## Searching among crystals of space group P-6m2 for a wanted mean nearest-neighbour distance

The task is to find, among 11 crystals of space group P-6m2, a crystal with a mean nearest-neighbour distance of 2.42 Å, give or take 0.03 Å. Calculations with rev-vdW-DF2, carried out in VASP 6.6.1, are made for one candidate after another. Below, the candidates are listed together with their mean atomic mass, which is already known.

```
candidate   mean atomic mass (u)
ReTeSe                    130.93
TaReSe4                   113.84
WMo3Te8                   124.37
PtMoS4                     69.88
B4SbN3                     25.88
TaNbTe2Se2                114.50
W3SnTe2Se6                116.60
GaBS2                      36.16
Zr2SeS3                    59.60
Ga2PCl                     51.47
HfWTe2Se2                 129.25
```

For crystals of space group P-6m2, earlier results suggest that the mean atomic mass and the mean nearest-neighbour distance tend to rise together: a higher mean atomic mass mostly comes with a larger mean nearest-neighbour distance. This guides the choice of candidates.

Taking B4SbN3 first, we obtain 1.73 Å.

Because the last value is too low, the next candidate should have a higher mean atomic mass. TaNbTe2Se2, at 114.50 u, is chosen and yields 2.71 Å.

Since the value lies above the target, we turn to a crystal with a lower mean atomic mass, namely PtMoS4 with 69.88 u, and obtain 2.43 Å.

With that, the search is over, since this crystal matches the target within the tolerance after three runs.